A value of the biaxial strain in the (001) plane is looked for at which the strain normal to the plane of TaNb3C4 (Cmmm) lies within 0.20 % of −1.55 %. The calculations are done in MACE 0.3.16 with MACE-MPA-0. The choice of settings is limited, since a run can be set up only at -2, -1, +1 and +2 %.

To begin with, a calculation is made at −2 %. It gives 1.65 %. The result obtained so far is too high. This can be corrected by using the fact that a crystal that is stretched in a plane usually gets thinner across it. On that basis +1 % is chosen, giving −0.76 %. By a linear estimate through the last two points, about +2.0 % would be needed. The run is therefore made at +2 %, the nearest available setting, and gives −1.47 %. With −1.47 % at +2 %, the target of −1.55 % is met, after three runs in total.